The task is to find one of 11 crystals of three elements whose longitudinal speed of sound is 2.7 km/s, within 0.1 km/s. The longitudinal speed of sound is obtained from calculations with MACE-MPA-0 in MACE, made for a single candidate at a time.

For each of the candidates, the mean nearest-neighbour distance has been determined in previous calculations. The values are as follows.

| candidate | structure | mean nearest-neighbour distance (Å) |
|---|---|---|
| Ga4SiPb | R3m | 2.73 |
| GeSiC2 | P3m1 | 1.94 |
| Cu4PbP10 | R3m | 2.25 |
| ZrHf3N4 | Pm-3m | 2.28 |
| TiNbO4 | Pmn2_1 | 2.00 |
| Ta2WN3 | P-62m | 2.04 |
| ScFePd | Imma | 2.66 |
| K2TiO3 | Immm | 2.20 |
| ZrVN | Pmn2_1 | 2.07 |
| NiCu2Sn | Pm | 2.62 |
| Ni6As2P | P-6 | 2.29 |

Earlier results for crystals of three elements show that those with a larger mean nearest-neighbour distance mostly have a lower longitudinal speed of sound. This guides the choice among the candidates.

The first candidate is TiNbO4, whose longitudinal speed of sound comes out as 7.7 km/s. Since the result exceeds the target, we turn to a larger mean nearest-neighbour distance and take ScFePd, with 2.66 Å, which gives 4.6 km/s. Being too high, this points towards a larger mean nearest-neighbour distance. The candidate Ga4SiPb, with a mean nearest-neighbour distance of 2.73 Å, gives 2.7 km/s. The calculation for Ga4SiPb gives 2.7 km/s, which meets the target, so Ga4SiPb is the crystal sought.